Which of 10 crystals that contain oxygen reaches a shear modulus of 13.1 GPa, within 3.0 GPa? We answer this with MACE-MPA-0 in MACE 0.3.16, calculating one candidate at a time.

Earlier calculations supply these values of the formation energy for the candidates:

| candidate | structure | formation energy (eV/atom) |
|---|---|---|
| Lu2AlGaO6 | C2/m | −3.09 |
| ZrSiGeSnO8 | P1 | −2.35 |
| LiCuO | Cmme | −1.14 |
| BaSrHfGeO6 | F-43m | −2.94 |
| MgZnCd2S3O | Pm | −1.00 |
| HfNbSi2O8 | I-4m2 | −3.03 |
| SrCaO2 | Pnma | −2.88 |
| Mg4HfSiO8 | F-43m | −2.98 |
| InCuGeSnO6 | R3 | −1.47 |
| Hf8O13 | R-3 | −3.24 |

This trend holds for crystals that contain oxygen in earlier results: as the formation energy gets higher, the shear modulus mostly gets lower. It guides which candidate comes next.

1. We start with SrCaO2, whose shear modulus comes out as 40.2 GPa.
2. The result exceeds the target. We pick ZrSiGeSnO8, with a higher formation energy of −2.35 eV/atom, and obtain 11.6 GPa.

This crystal reaches the target of 13.1 GPa within the tolerance, and the search stops.